Searching crystals that contain oxygen for a chosen bulk modulus

The question is which of 12 crystals that contain oxygen has a bulk modulus of 138.1 GPa, within 6.0 GPa. We calculate the bulk modulus with SevenNet-0 in SevenNet, one candidate at a time. We can start from what earlier calculations tell us, namely the formation energy of each candidate:

| candidate | structure | formation energy (eV/atom) |
|---|---|---|
| LiBiO3 | R-3 | -1.235 |
| BaSrRu2O6 | Amm2 | -1.713 |
| LaTiAl2O6 | P4/mmm | -2.827 |
| AlInCu2O4 | P-3m1 | -1.542 |
| MgZn5O6 | Cm | -1.672 |
| KSrNb2O6 | P4/mmm | -2.669 |
| In6IrSi2O8 | Fm-3m | -1.623 |
| K2Al2TeSO2 | Pmm2 | -1.520 |
| Ag6SbAsO8 | P23 | -0.629 |
| MgAl4CdO8 | F-43m | -2.722 |
| Sr4Bi2O | I4/mmm | -1.488 |
| GeSnTe2O2 | Cmmm | -0.607 |

The choice is guided by earlier results for crystals that contain oxygen, in which a higher formation energy mostly came with a lower bulk modulus.

1. For the first run we take MgAl4CdO8 and get 176.1 GPa.
2. Too high. We go to a higher formation energy and take KSrNb2O6, whose formation energy is -2.669 eV/atom. That gives 169.6 GPa.
3. The result is above the target, so we pick a crystal with a higher formation energy, namely BaSrRu2O6 at -1.713 eV/atom, and get 135.6 GPa.

Since the result is within the tolerance of the target value, this is the crystal we wanted.